The formation energy is to be -1.291 eV/atom, within 0.040 eV/atom, for one of 10 crystals that contain titanium. Candidates are calculated singly with PBE, using GPAW 26.7.0. For every candidate the mean atomic mass is known in advance:

| candidate | structure | mean atomic mass (u) |
|---|---|---|
| TiNb2CN2 | P-3m1 | 45.62 |
| Ti2Co3Si3Ge | Amm2 | 47.71 |
| Ti2Ni2P3F3 | R3 | 36.30 |
| HfTiGe2 | Pmn2_1 | 92.90 |
| TiV2WSe8 | C2/m | 80.45 |
| Ti2AlGa | Pmmm | 48.11 |
| Ti2VWSi8 | C222 | 46.27 |
| TiMnSb2 | P-3m1 | 86.58 |
| Ti2CoAuP2 | Pmn2_1 | 68.93 |
| TiFe2O4 | spinel | 31.94 |

We are guided by earlier results for crystals that contain titanium: where the mean atomic mass is higher, the formation energy is mostly higher as well. Starting with Ti2AlGa, the calculated formation energy is -0.434 eV/atom. The result is too high, so a crystal with a lower mean atomic mass comes next: TiFe2O4, with a mean atomic mass of 31.94 u. It gives -1.808 eV/atom. A linear estimate from the last two results gives a mean atomic mass of roughly 38.02 u. The closest remaining candidate is Ti2Ni2P3F3, at 36.30 u, which gives -1.316 eV/atom. We have found the crystal matching -1.291 eV/atom, after three runs.